For TiO2 (P4_2/mnm), we look for the strain along [100] under uniaxial stress that gives a maximum zone-centre phonon frequency without LO shift of 786 cm⁻¹, to within 1 cm⁻¹. Each run is a PBEsol calculation in VASP 6.6.1. The choice is restricted to -1, 0, +1 and +2 %, since these are the only settings at which a run can be made.

The first run, at 0 %, gives 794 cm⁻¹. The value is too high, but from one run we cannot tell the direction. So we try -1 %, which gives 797 cm⁻¹. Drawing a straight line through the last two results, we expect the target at roughly +2.7 %. We run at +2 %, the closest available setting, and obtain 787 cm⁻¹. This result lies within the tolerance, which completes the search.